The question to be answered is at which pressure the density of ZnSnO2 (P4mm) reaches 5.876 g/cm³, within 0.020 g/cm³. It is answered by calculations with SevenNet-l3i5+D3(BJ) in SevenNet. Calculations can be carried out at the following settings only: 0, 0.5, 1, 1.5 and 2 GPa.

A first run is made at 0 GPa, and a value of 5.460 g/cm³ is obtained. It is known that pressure raises the density. With the current value too low, the setting is therefore moved to 1 GPa, and 5.709 g/cm³ is obtained. A straight-line estimate from the last two runs gives approximately 1.67 GPa. The nearest possible setting, 1.5 GPa, is taken, and a value of 5.800 g/cm³ results. From a linear estimate based on the last two results, the target should be reached near 1.92 GPa. The run is therefore made at 2 GPa, the closest setting available, and 5.883 g/cm³ is obtained. This is within the tolerance, and the search is ended.